At what thickness of a film with (010) faces does the density of states near the Fermi level of ZrHfN (Cmmm) come to 0.892 states/eV per atom, within a tolerance of 0.010 states/eV per atom? Calculations with PBE in CP2K 2026.2 are used to find out. For this question the available runs cover 3.8, 7.7, 11.5 and 15.4 Å only.

The opening run is made at 7.7 Å and comes out at 0.721 states/eV per atom. That falls short of the target, but one run alone does not reveal the direction to take. A second run at 15.4 Å yields 0.637 states/eV per atom. The value moved in the wrong direction, so the search turns around to 3.8 Å, which yields 0.889 states/eV per atom. This result lies within the tolerance, and the search ends.

The table that follows lists each of these runs in turn, in the order they were made.

| thickness (Å) | DOS within 0.2 eV of the Fermi level (states/eV per atom) |
|---|---|
| 7.7 | 0.721 |
| 15.4 | 0.637 |
| 3.8 | 0.889 |